We determine the strain along [010] under uniaxial stress at which the band gap of K2NaGaP2 (Ibam) reaches 2.05 eV, within 0.01 eV, using HSE06@PBE calculations in GPAW 26.7.0. Prior to these calculations, the structures were relaxed with PBE. Calculations are available only at -3, -1.5, 0, +1.5 and +3 %.

A first run at 0 % returns 2.01 eV. With the value too low and only one point available, the direction is unclear. A second run at −3 % gives 2.08 eV. A straight line through the last two runs reaches the target at about −1.7 %. The nearest available setting, −1.5 %, gives 2.05 eV. This result lies within the tolerance, which ends the search after three runs.